**A crystal with a prescribed transverse speed of sound from among crystals that contain carbon**

Which of 9 crystals that contain carbon reaches a transverse speed of sound of 6.8 km/s, within 0.2 km/s? To answer this, I computed the transverse speed of sound of one candidate at a time with PBEsol in VASP 6.6.1. The mean atomic mass of each candidate is already known and is listed in the table below.

```
candidate  structure  mean atomic mass (u)
Sc2CS           P3m1                  33.5
GeC         wurtzite                  42.3
Zr2CN4         P-3m1                  35.8
HfTaWC3         I4mm                  96.6
GeC7           P-43m                  19.6
ZrHf3CN         Amm2                 108.8
ZrHf2C3       I4/mmm                  80.7
LaRuC         P4/nmm                  84.0
Si3GeC2           Cc                  30.2
```

For crystals that contain carbon, previous results indicate that the transverse speed of sound is mostly lower when the mean atomic mass is higher. This guided my selection.

My first calculation was for LaRuC, giving 2.2 km/s. This is too low, so I turned to a crystal with a lower mean atomic mass: GeC7, whose mean atomic mass is 19.6 u. It gave 8.4 km/s. Drawing a straight line through the two most recent points, I expect the target at a mean atomic mass of roughly 36.2 u. I therefore calculated Zr2CN4, whose mean atomic mass of 35.8 u is the closest left, and obtained 2.6 km/s. A linear estimate from the last two results places the target near a mean atomic mass of 24.1 u. The nearest remaining candidate is Si3GeC2, with 30.2 u, which gave 5.6 km/s. After four runs, the search ends without a match. The results so far, together with the rule that guided the search, place the wanted crystal at a mean atomic mass between 19.6 u and 30.2 u, yet none of the untried candidates falls in that interval. The closest value I obtained was 5.6 km/s, for Si3GeC2.